Among 10 crystals of space group P3m1 that contain bismuth, one with a lattice parameter a of 4.403 Å, within 0.020 Å, was sought. Each candidate was calculated in turn with r2SCAN in the unnamed code. The mean atomic mass of every candidate was already known and is listed below.

```
candidate     mean atomic mass (u)
MgGeBiN                         80
AlGaBiP                         84
Al4In2BiAs4P                    73
LaBiTe2F2                      107
PdPtSnBi                       157
Ga2BiN3                         65
Al2BiAs                         84
Ga2InBi2P                      117
Al2GaBiAs2                      80
In3Bi2P                        132
```

Among crystals of space group P3m1 that contain bismuth, a higher mean atomic mass mostly went with a larger lattice parameter a in earlier results, and the search made use of this.

The search started from LaBiTe2F2, which gave 4.291 Å. To raise the value, a higher mean atomic mass was needed. In3Bi2P, with a mean atomic mass of 132 u, came next and gave 4.569 Å. The straight line through the two latest results met the target at a mean atomic mass of about 117 u, and Ga2InBi2P, at 117 u, was the nearest candidate left. It gave 4.362 Å. No crystal was found. Over three runs, the computed values, together with the search rule, narrowed the expected mean atomic mass to the range from 117 u to 132 u. No untried candidate lay in this range. The closest computed value was 4.362 Å, for Ga2InBi2P.